The search concerns 11 crystals that contain lead. The aim is to find one with a minimum direct gap of 2.691 eV ± 0.050 eV, calculating the candidates one at a time with WC in PySCF 2.15.1. Prior to the calculations, each structure was relaxed using PBE.

Known values of mean atomic mass for the candidates are listed below.

```
candidate                   mean atomic mass (u)
ScTaPb2O6 (Fm-3m)                          73.63
TiSnPb2O6 (Fm-3m)                          67.70
TiSnPb2O6 (Pm)                             67.70
PbTiO3 (P4mm)                              60.61
PbTe (rock salt)                          167.40
SnPbO3 (cubic perovskite)                  74.78
RbPbCl3 (cubic perovskite)                 79.80
ZrSnPb2O6 (R3m)                            72.03
CsPbCl3 (cubic perovskite)                 89.29
PbZrO3 (cubic perovskite)                  69.28
Cs2PbCl6 (Fm-3m)                           76.19
```

Among crystals that contain lead, a higher mean atomic mass has mostly gone with a smaller minimum direct gap in earlier results. The choice of candidates follows this.

Starting with PbZrO3, the result is 2.286 eV. To raise the value, a candidate with a lower mean atomic mass is taken: PbTiO3, at 60.61 u. The result is 2.679 eV. This crystal is the one sought, and the search ends.